For 9 films that contain titanium, a density of states near the Fermi level of 0.61 states/eV per atom is sought, within 0.03 states/eV per atom. One candidate at a time is calculated, using PBEsol in GPAW 26.7.0.

Earlier work provides mean nearest-neighbour distance for each candidate, as listed in the following table.

| candidate | crystal structure | film | mean nearest-neighbour distance (Å) |
|---|---|---|---|
| Ti2HgSn(110) | Pmmm | 7.3 Å | 2.84 |
| TiPtSi2(100) | Pmn2_1 | 7.1 Å | 2.46 |
| TiSi2(010) | Fddd | 6.1 Å | 2.51 |
| Ti3CrFe2(110) | – | 12 Å, Cr at the surface | 2.52 |
| ZrTi3(0001) | P6_3/mmc | 4.7 Å | 2.66 |
| TiIrSi2(010) | P2_1/m | 6.0 Å | 2.41 |
| ZrTiC2(11-20) | R-3m | 9.6 Å | 2.12 |
| TiMoSi4(110) | F222 | 6.1 Å | 2.45 |
| TiIrO4(100) | Cmmm | 12.8 Å | 1.91 |

Among films that contain titanium, a larger mean nearest-neighbour distance has mostly been found together with a higher density of states near the Fermi level. The choice of candidates is guided by this.

The first candidate is ZrTi3(0001). Its density of states near the Fermi level comes out as 1.61 states/eV per atom. The value is too high. The next candidate, TiIrO4(100), has a smaller mean nearest-neighbour distance (1.91 Å). For it, 0.47 states/eV per atom is obtained. This is too low. So a crystal with a larger mean nearest-neighbour distance is taken next: ZrTiC2(11-20), with 2.12 Å. It gives 0.37 states/eV per atom. The result for ZrTiC2(11-20) moved away from the target. This goes against the rule of thumb. So the mean nearest-neighbour distance is not all that counts. The search is continued. Since the value lies below the target, the search moves to a larger mean nearest-neighbour distance and takes TiMoSi4(110) (2.45 Å), which yields 0.62 states/eV per atom. With this crystal, the search is complete after four runs.